**On the share of Zn replaced by Cd needed for a given shear modulus in LiZnAs (half-Heusler)**

Calculations with PET-OMAD-S in UPET 0.3.1 are used to find at which share of Zn replaced by Cd the shear modulus of LiZnAs (half-Heusler) comes to 38.03 GPa, within 0.70 GPa. Runs could be performed at 0, 25, 50, 75 and 100 % and at no other settings.

Starting at 75 %, the value obtained is 32.76 GPa. This is too low, and one run does not show which way to go, so a second run is made at 100 %. It gives 28.17 GPa. Drawing a straight line through the last two results puts the target near 46 %, so the next run is at 50 %, the closest setting available. It gives 35.13 GPa. By a linear estimate from the last two runs, the target lies at about 29 %. At 25 %, the nearest setting available, the value is 38.21 GPa. That result is within the tolerance, and no further runs were needed.